Question: at which pressure does the lattice parameter c of Sc2GeTe2Se2 (R-3m) reach 44.08 Å, within 0.10 Å? Calculations with LDA in CP2K answer it. Runs can be made only at 0, 1, 2, 3 and 4 GPa. Settings in between cannot be run.

At 0 GPa, the first run gives 46.02 Å. Because pressure usually shortens the lattice parameters and the current value is too high, the next setting to try is 2 GPa. This yields 44.57 Å.

A straight line through the last two runs reaches the target at about 2.7 GPa. The nearest available setting is 3 GPa. It gives 44.12 Å. The target was 44.08 Å. This result is within the tolerance, so the search ends.